Among 12 crystals of two elements, the aim is to find a crystal with a density of 4.744 g/cm³, within 0.300 g/cm³. Each candidate is calculated in turn, using rev-vdW-DF2 in VASP. For all candidates the mean atomic mass is known in advance, as the following table shows.

```
candidate	structure	mean atomic mass (u)
SiSe2	CdI2 type	62.01
MoP	NiAs type	63.46
LiBr	I4/mmm	43.42
PbP	P-3m1	119.09
CoTe2	P6_3/mmc	104.71
LiC12	P6/mmm	11.62
SiSe2	rutile	62.01
PtTe	R-3m	161.34
AsP3	R-3m	41.96
BiBr3	C2/m	112.17
WTe2	P6_3/mmc	146.35
CuS2	R-3m	42.56
```

The choice is guided by earlier results for crystals of two elements, where the density is mostly higher when the mean atomic mass is higher. The first calculation, for LiBr, yields 2.983 g/cm³. This is too low, so the next candidate should have a higher mean atomic mass. The choice is SiSe2 (CdI2 type), whose mean atomic mass is 62.01 u, and it gives 4.758 g/cm³. This crystal satisfies the target within the tolerance, which ends the search after two runs.